For Si2GeSnO8 (Imm2), which pressure gives a volume per atom of 8.89 Å³? A result within 0.03 Å³ counts. We find out with PBEsol in VASP 6.6.1. Only a fixed set of settings can be run: 0, 5, 10 and 15 GPa.

First run: at 0 GPa, we get 9.34 Å³. With the value too high, we look to what we know: pressure lowers the volume per atom. This points to 5 GPa, which gives 9.15 Å³. The linear estimate from the last two runs is about 11.8 GPa. The nearest setting is 10 GPa. There we get 8.98 Å³. We moved in the right direction but fell short. So we go on to 15 GPa. It gives 8.83 Å³. The settings 10 GPa and 15 GPa are neighbours, and the target of 8.89 Å³ lies between their results. Neither result is within the tolerance, though. The closest is 15 GPa, with 8.83 Å³. A straight line between the two results reaches the target at about 13.0 GPa.